### Tuning the in-plane stress of SrTiO3 (P4/mbm) by biaxial strain in the (110) plane

This search concerns SrTiO3 (P4/mbm): which biaxial strain in the (110) plane gives an in-plane stress of 3.07 GPa, within 0.60 GPa? Each run is a PBEsol calculation in VASP. The settings available for the runs are -1.6, -0.8, +0.8 and +1.6 %, and no others.

The search opens with a run at +1.6 %, which gives 5.75 GPa. Our value is too high, and more stretching needs more tensile stress. The search therefore moves to +0.8 %, where we get 3.00 GPa. That result is close enough to the target of 3.07 GPa, and we stop after two runs. Interpolated between the results, the setting for exactly 3.07 GPa is about +0.820 %.